**Finding the biaxial strain in its plane that gives Sb2TeSe2 (single layer) a chosen mean nearest-neighbour distance**

Goal: find the biaxial strain in its plane at which the mean nearest-neighbour distance of Sb2TeSe2 (single layer) equals 2.8947 Å to within 0.0010 Å. Method: PBEsol calculations in Quantum ESPRESSO. For this question, the set of allowed settings is fixed: 0, +0.75, +1.5 and +2.25 %.

Starting at +2.25 %, the calculation gives 2.9123 Å.

At this point the result is too high. It is known that stretching a crystal usually moves its atoms apart. Applying this, the next setting is +1.5 %, and the run gives 2.9055 Å.

A straight line through the last two runs reaches the target at about +0.31 %. The nearest available setting is 0 %, and it gives 2.8921 Å.

Since the target falls between the values at 0 % and +1.5 %, we try +0.75 %, between these two settings. The result is 2.8986 Å.

The target of 2.8947 Å lies between the results of 0 % and +0.75 %. These two settings are neighbours, so there is nothing left to try between them, and neither result is within the tolerance. The closer result belongs to 0 %, at 2.8921 Å. By linear interpolation, the target would be reached at about +0.30 %.